The task is to set the pressure so that the linear thermal expansion coefficient at 300 K of MgTiO3 (R-3) is 8.1 ×10⁻⁶/K, give or take 0.1 ×10⁻⁶/K. We use PBEsol calculations in VASP. Only the following settings are possible for the runs: 0, 2.5, 5 and 7.5 GPa.

At 2.5 GPa, the first run gives 7.3 ×10⁻⁶/K. The result is too low. One run is not enough to show the direction. So we also run at 7.5 GPa, which gives 6.1 ×10⁻⁶/K.

We draw a straight line through the last two results. It meets the target at about -0.8 GPa. So we run at 0 GPa, the closest available setting, and get 8.1 ×10⁻⁶/K. This result is within the tolerance. The search took three runs in total.